Of 13 crystals of space group P1 that contain nitrogen, one is sought whose bulk modulus comes to 65 GPa, within 4 GPa. Each candidate is calculated in turn with PET-MAD-S 1.6 in UPET 0.3.1.

The following table lists the mean nearest-neighbour distance for every candidate, taken from earlier calculations.

\begin{tabular}{lr}
\hline
candidate & mean nearest-neighbour distance (Å) \\
\hline
Al7GaP4N4 & 2.03 \\
Al5Ga3P4N4 & 2.04 \\
Ga6AsP4N & 2.20 \\
AlIn5SbAs3N2 & 2.29 \\
Mg4Si3GeN8 & 1.83 \\
AlIn5SbAs3PN & 2.37 \\
Al3GaPN3 & 1.96 \\
Mg4SiGe3N8 & 1.87 \\
Al2Ga3InAs2N4 & 2.04 \\
ScGa4In3N8 & 2.00 \\
CuAsN2 & 1.83 \\
TaNbN & 2.15 \\
Sc3Ga4InN8 & 1.99 \\
\hline
\end{tabular}

Earlier results for crystals of space group P1 that contain nitrogen show that those with a larger mean nearest-neighbour distance mostly have a lower bulk modulus. This guides the choice among the candidates. For the first candidate, Al2Ga3InAs2N4, the bulk modulus comes out as 131 GPa. This is too high, so the next candidate has a larger mean nearest-neighbour distance: AlIn5SbAs3N2, at 2.29 Å. It gives 71 GPa. Drawing a straight line through the last two results gives a mean nearest-neighbour distance of about 2.31 Å. AlIn5SbAs3PN, with 2.37 Å, lies nearest and yields 64 GPa. This is the crystal that was looked for, and the search stops here.